The goal is to find, among 10 crystals that contain silicon, a crystal whose volume per atom is 14.0 Å³ to within 0.4 Å³. The volume per atom was computed with AM05 in VASP 6.6.1, candidate by candidate.

Known mean atomic mass for all candidates:

```
candidate              mean atomic mass (u)
Ni2Si (P-62m)                            48
TiSiC2 (P6_3mc)                          25
ScAuSi (half-Heusler)                    90
SiB6 (Pm-3m)                             13
CoSi2 (Cmce)                             38
SnGeSiC (Cm)                             58
SiC4 (R-3m)                              15
SiC (zinc blende)                        20
SiGe2Sn (P-4m2)                          73
Hf4Ti2SiGeO16 (Pmmm)                     49
```

What helps here is that, in earlier results for crystals that contain silicon, a higher mean atomic mass has mostly come with a larger volume per atom. So the mean atomic mass can guide which one to check. The first candidate is SiC4, and its volume per atom comes out at 7.5 Å³. Too low means going to a higher mean atomic mass. For Hf4Ti2SiGeO16 (mean atomic mass 49 u) the result is 11.0 Å³. The linear estimate from the last two results is a mean atomic mass of about 78 u. SiGe2Sn comes closest among those left, with 73 u, and gives 24.9 Å³. From the last two results, a linear estimate gives a mean atomic mass of about 54 u. Of the remaining crystals, SnGeSiC is nearest with 58 u. Its result is 18.0 Å³. After four runs, I have to report that the search came up empty. The results and the search rule both point to a mean atomic mass somewhere between 49 u and 58 u, and there's no untried candidate in that interval. Hf4Ti2SiGeO16's value of 11.0 Å³ was the nearest we got.